## Which of the crystals of space group Cc that contain arsenic has the desired formation energy?

To find a formation energy of -0.393 eV/atom, within 0.010 eV/atom, among 10 crystals of space group Cc that contain arsenic, I ran PET-OMAD-S calculations in UPET 0.3.1 for one candidate after another.

The mean atomic mass is already known for all candidates:

\begin{tabular}{lr}
\hline
candidate & mean atomic mass (u) \\
\hline
AgHgAsS3 & 79.9 \\
GaAl3As4 & 56.3 \\
AlIn3As4 & 83.9 \\
Sr2Hf2Pb2As & 145.9 \\
GaAlAs2 & 61.6 \\
In2CdSnAs3P & 89.6 \\
Al3As2P & 43.6 \\
GaIn2AsP2 & 72.7 \\
Al2GaAs3 & 58.1 \\
Al2AsP & 40.0 \\
\hline
\end{tabular}

As a guide, earlier results for crystals of space group Cc that contain arsenic suggest that a higher mean atomic mass usually goes with a higher formation energy, and candidates are chosen on that basis.

Starting with GaIn2AsP2, the result is -0.251 eV/atom.

That is too high, so the next candidate should have a lower mean atomic mass: Al3As2P, at 43.6 u. It gave -0.475 eV/atom.

Draw a straight line through the last two points. It reaches the target at a mean atomic mass of roughly 54.3 u. GaAl3As4, at 56.3 u, is the closest match left. It gives -0.398 eV/atom.

The result agrees with -0.393 eV/atom, which identifies this crystal as the one sought.